Here the question is which of 14 crystals of three elements gives a band gap of 1.379 eV. A deviation of 0.200 eV is allowed. The band gap is calculated candidate by candidate, using PBE+D3+SOC in GPAW 26.7.0. The structures came from an earlier relaxation. That relaxation used PBEsol.

The mean atomic mass is already available for all candidates. The table gives it.

| candidate | structure | mean atomic mass (u) |
|---|---|---|
| LaOF | P4/nmm | 58.0 |
| LaOF | half-Heusler | 58.0 |
| Al2Cu3Ag3 | R-3m | 71.0 |
| MgAuSn | half-Heusler | 113.3 |
| SrBrF | P4/nmm | 62.2 |
| GaAlP2 | P3m1 | 39.7 |
| CdSiAs2 | I-42d | 72.6 |
| Ga2AsP | P-4m2 | 61.3 |
| Ga2SbAs | P-4m2 | 84.0 |
| GaAlN2 | P3m1 | 31.2 |
| Zn2SeS | P3m1 | 60.4 |
| LaOF | R-3m | 58.0 |
| GaAlAs2 | P3m1 | 61.6 |
| Cd2SeS | P3m1 | 84.0 |

The choice is guided by earlier results. In crystals of three elements, the mean atomic mass and the band gap mostly move in opposite directions. A higher mean atomic mass points to a smaller band gap.

The first candidate is GaAlN2. Its band gap comes out at 2.953 eV.

Too high. The next candidate needs a higher mean atomic mass. That is GaAlP2, at 39.7 u. Its result is 1.515 eV.

The result for GaAlP2 is 1.515 eV. That is within the tolerance. The search ends after two runs.